HfTiCN (P4/mmm): finding the biaxial strain in the (001) plane that gives the wanted strain normal to the plane

At which biaxial strain in the (001) plane does the strain normal to the plane of HfTiCN (P4/mmm) come to -0.792 %, within 0.080 %? We run MS2 calculations in VASP 6.6.1 to find out. We restrict the search to -2, -1, +1 and +2 %, since the setup allows runs at these settings only.

We begin with a run at -2 %, which gives 0.748 %. The result so far is too high. Since a crystal that is stretched in a plane usually gets thinner across it, the search moves to -1 %, which gives 0.380 %. By a linear estimate, the target lies at about +2.2 %. The run at +2 %, the nearest available setting, gives -0.767 %. This lies within the tolerance, and the search closes after three runs.

The table below lists all runs described above, in the order in which we made them.

```
strain (%)  normal strain (%)
-2                      0.748
-1                      0.380
2                      -0.767
```